The question was which of 8 crystals of space group C2/m that contain indium has a density of 3.7 g/cm³, to within 0.1 g/cm³. I calculated the density for one candidate at a time with PET-OMAD-S in UPET. We already have the mean atomic mass for all of them, as listed here.

```
candidate   mean atomic mass (u)
GaInAs2                    83.60
Al6In                      39.53
Y6GaInN8                   51.88
In2Ag3BiO6                 71.52
GaInN2                     53.14
LaSc6InN8                  39.72
GaInP2                     61.62
GaInSb2                   107.02
```

Past results for crystals of space group C2/m that contain indium show the mean atomic mass and density rising together for the most part, with a higher mean atomic mass generally meaning a higher density. That shaped the order of the search. GaInP2 was calculated first and gave a density of 5.6 g/cm³. That is too high, so the next candidate had a lower mean atomic mass: LaSc6InN8, at 39.72 u. It gave 5.4 g/cm³. Too high, so I moved to a crystal with a lower mean atomic mass, namely Al6In (39.53 u), which gave 3.7 g/cm³. So this is the crystal in question, and the search ended after three runs.